# Matching a wanted longitudinal speed of sound within crystals of three elements

Which of 12 crystals of three elements has a longitudinal speed of sound of 7.293 km/s, within 0.100 km/s? We calculate the longitudinal speed of sound one candidate at a time with r2SCAN in the unnamed code.

Below is the mean nearest-neighbour distance of each candidate, as obtained in earlier calculations.

```
candidate  structure  mean nearest-neighbour distance (Å)
Ge3SeS2        P-3m1                                 2.72
HfNbC2        P4/mmm                                 2.27
Y3AlO6            R3                                 2.03
Li8TiO6       P6_3cm                                 1.90
TiAlNi2      Heusler                                 2.53
MgBe7C4        P-43m                                 1.92
TiWC2         P4/mmm                                 2.15
CsRbBr2       P4/mmm                                 3.64
TiNbMo2         P2/m                                 2.72
ZnAl2Se4         I-4                                 2.41
FeCo2Pb      Heusler                                 2.63
CuIr2W        P4/mmm                                 2.65
```

For crystals of three elements, earlier results link a larger mean nearest-neighbour distance to a lower longitudinal speed of sound in most cases. Candidates are picked with this in mind.

1. Starting with TiWC2, we obtain 7.857 km/s.
2. This is too high, so the next candidate has a larger mean nearest-neighbour distance: HfNbC2, with 2.27 Å. It gives 7.353 km/s.

This is within the tolerance, so this crystal is the one sought.